### Finding the pressure at which CdAs2 (I4_122) reaches a given volume per atom

In this exercise, the pressure is varied until the volume per atom of CdAs2 (I4_122) equals 24.44 Å³ within 0.20 Å³. The values are calculated with PET-OMAD-S using UPET. Only the settings 0, 1.5, 3 and 4.5 GPa may be used for runs. Intermediate values are not accessible.

The calculation at 4.5 GPa, our starting point, gives 22.63 Å³. As the value found so far is too low and pressure lowers the volume per atom, the search continues with 3 GPa. The result at this setting is 23.22 Å³. From a linear estimate based on the last two runs, the target should be reached at about -0.1 GPa. The run at 0 GPa, the nearest possible setting, gives 24.78 Å³. The runs at 0 GPa and 3 GPa bracket the target. A calculation at 1.5 GPa, between these two, gives 23.91 Å³. The settings 0 GPa and 1.5 GPa are neighbours, and their results bracket the target of 24.44 Å³. Neither result, however, lies within the tolerance. The closer of the two is 0 GPa, with 24.78 Å³. A straight line between the two results reaches the target at about 0.6 GPa.

The runs described above are collected in the following table, in the order in which they were carried out.

| pressure (GPa) | volume per atom (Å³) |
|---|---|
| 4.5 | 22.63 |
| 3 | 23.22 |
| 0 | 24.78 |
| 1.5 | 23.91 |